Biaxial strain in the (0001) plane and the mean nearest-neighbour distance of NbN (NiAs type)

The question here is at which biaxial strain in the (0001) plane the mean nearest-neighbour distance of NbN (NiAs type) comes within 0.0010 Å of 2.2284 Å. I answered it with PBE calculations in VASP. My runs can be set up at -0.8, 0, +0.8 and +1.6 % and nowhere else.

I started at 0 %, which gives 2.2136 Å. The current value is too low. From physics, stretching a crystal usually moves its atoms apart. The next setting is therefore +0.8 %, and there the value is 2.2209 Å.

A straight line through the last two runs reaches the target at about +1.62 %. The nearest setting available is +1.6 %, which gives 2.2282 Å. The result meets the target of 2.2284 Å within the tolerance, so the search ends after three runs.

For reference, I give every run in the table below, in the order of calculation.

```json
[
  {"strain (%)": 0, "mean nearest-neighbour distance (Å)": 2.2136},
  {"strain (%)": 0.8, "mean nearest-neighbour distance (Å)": 2.2209},
  {"strain (%)": 1.6, "mean nearest-neighbour distance (Å)": 2.2282}
]
```